Finding a crystal with a set lattice parameter a among crystals of space group P-3m1 that contain oxygen

Our task is to find, among 8 crystals of space group P-3m1 that contain oxygen, a crystal whose lattice parameter a is 3.411 Å, within 0.030 Å. Each candidate is calculated in turn with r2SCAN+D4, using the unnamed code.

For every candidate the mean atomic mass is known beforehand, and we list it below.

| candidate | mean atomic mass (u) |
|---|---|
| Mg2ZnO3 | 27 |
| Ca2ZnO3 | 32 |
| Ca2CdO3 | 40 |
| In2O3 | 56 |
| Ca2MgO3 | 25 |
| La2O3 | 65 |
| Sb2O3 | 58 |
| MgZnO2 | 30 |

Among crystals of space group P-3m1 that contain oxygen, a higher mean atomic mass has mostly gone together with a larger lattice parameter a in earlier results, and this guides our choice.

The first candidate is Ca2CdO3, and its lattice parameter a comes out as 3.376 Å.

The value lies below the target. Moving to a higher mean atomic mass, we calculate In2O3, whose mean atomic mass is 56 u, and get 3.417 Å.

This crystal meets the requirement, which completes the search.